Target: a transverse strain of 0.479 % for GaCuSe2 (P4/mmm), within 0.100 %. To get there, the strain along [001] under uniaxial stress is changed and each run is calculated in UPET with PET-MAD-S 1.6. We can set up runs at -3, -1.5, +1.5 and +3 % and at no other setting.

Starting at +3 %, the calculation gives -0.906 %. A crystal that is stretched in one direction usually shrinks across it. With the value too low, that points to -1.5 % as the next setting. Result: 0.510 %.

That is within the tolerance of the target, so the search stops here. By interpolation, the 0.479 % mark falls near -1.40 %.